Search among crystals that contain arsenic by longitudinal speed of sound

Using UPET and PET-MAD-S 1.6, the longitudinal speed of sound of 11 crystals that contain arsenic is calculated one candidate at a time until a value of 4.61 km/s within 0.10 km/s is found.

The mean atomic mass is already known for each candidate and is listed below.

| candidate | structure | mean atomic mass (u) |
|---|---|---|
| Al4As3P | R3m | 45.5 |
| B5Sb3As8 | Pm | 63.7 |
| ScAlAs2 | P3m1 | 55.4 |
| In4SbAs2P | P3m1 | 95.2 |
| Nb2AsP | Imm2 | 72.9 |
| Al2In2BiAs3 | Pm | 89.7 |
| AlGa3Bi2As2 | P3m1 | 100.5 |
| In5Sb4As | I-4m2 | 113.6 |
| AlIn3Sb3As | R3m | 101.5 |
| Ga4In2As5P | Pm | 76.2 |
| AlGa2In4As7 | C2 | 82.2 |

A trend is known from earlier results for crystals that contain arsenic: a higher mean atomic mass mostly goes with a lower longitudinal speed of sound. It is applied here to guide the choice.

1. Calculation of the first candidate, AlIn3Sb3As, yields 3.82 km/s.
2. With the result too low, Al2In2BiAs3 is calculated next, as its mean atomic mass of 89.7 u is lower. The value obtained is 4.12 km/s.
3. From a straight line through the two most recent points, a mean atomic mass of about 70.4 u is expected to meet the target. Among those left, Nb2AsP (72.9 u) is nearest, and its result is 6.30 km/s.
4. A straight line through the last two results puts the target at a mean atomic mass of about 85.9 u. Of the remaining candidates, AlGa2In4As7 comes nearest (82.2 u) and gives 4.37 km/s.
5. By linear estimate, the target corresponds to a mean atomic mass of about 81.0 u. The next candidate is therefore Ga4In2As5P, whose mean atomic mass is 76.2 u. It gives 4.57 km/s.

The crystal sought is thereby found, and no further candidates are examined.